Searching among crystals that contain gallium for a chosen band gap

Which of 13 crystals that contain gallium has a band gap of 1.256 eV, within 0.100 eV? To answer this, LDA calculations are run in SIESTA on one candidate after another. The crystal structures used here had been relaxed beforehand with PBEsol.

The mean atomic mass of every candidate is already known and is listed in the following table.

```json
[
  {"candidate": "Sc4GaInN6", "structure": "Pm", "mean atomic mass (u)": 37.4},
  {"candidate": "AlGaInAs3", "structure": "P3m1", "mean atomic mass (u)": 72.7},
  {"candidate": "AlGaIn2N4", "structure": "Cm", "mean atomic mass (u)": 47.8},
  {"candidate": "GaAg6Sn", "structure": "Pmm2", "mean atomic mass (u)": 104.5},
  {"candidate": "Sc3GaN4", "structure": "P-6m2", "mean atomic mass (u)": 32.6},
  {"candidate": "Li2ScGaO4", "structure": "C2/m", "mean atomic mass (u)": 24.1},
  {"candidate": "ScGa3O6", "structure": "R3", "mean atomic mass (u)": 35.0},
  {"candidate": "YAlGa2N4", "structure": "Pm", "mean atomic mass (u)": 38.9},
  {"candidate": "AlGaInSb3", "structure": "Imm2", "mean atomic mass (u)": 96.1},
  {"candidate": "GaAsP2Se6", "structure": "P2_1", "mean atomic mass (u)": 68.0},
  {"candidate": "Al2Ga2PN3", "structure": "Pm", "mean atomic mass (u)": 33.3},
  {"candidate": "GaAl3N4", "structure": "Cm", "mean atomic mass (u)": 25.8},
  {"candidate": "AlGa2SbP2", "structure": "I-4m2", "mean atomic mass (u)": 58.4}
]
```

Among crystals that contain gallium, earlier results show that those with a higher mean atomic mass mostly have a smaller band gap. This trend guided the choice of candidates.

For AlGaIn2N4, the first candidate, the band gap is 1.113 eV.

Since the result lies below the target, the next candidate should have a lower mean atomic mass. This is YAlGa2N4, with 38.9 u, and its calculation gives 1.342 eV.

With this result the search is complete: this crystal is the one that was looked for, and it took two runs to find it.